For Cd4SeS3 (Cm), the pressure is varied until the minimum direct gap equals 2.093 eV within 0.020 eV. Each run is a GLLB-SC calculation in GPAW 26.7.0. Structural relaxation was done separately, with PBE, prior to these calculations. The set of permitted settings is 0, 2, 4 and 6 GPa. Runs outside this set are not possible.

Run 1 at 2 GPa: 2.041 eV.

The result is below the target. A second run at 6 GPa is needed to see which way to go, and it gives 2.200 eV.

By a linear estimate, the target lies at about 3.3 GPa. Running at the nearest available setting, 4 GPa, gives 2.126 eV.

The results for the adjacent settings 2 GPa and 4 GPa enclose 2.093 eV, yet each lies outside the tolerance. The closest result belongs to 4 GPa and amounts to 2.126 eV. Joining the two results by a straight line gives an estimate of about 3.2 GPa for the target.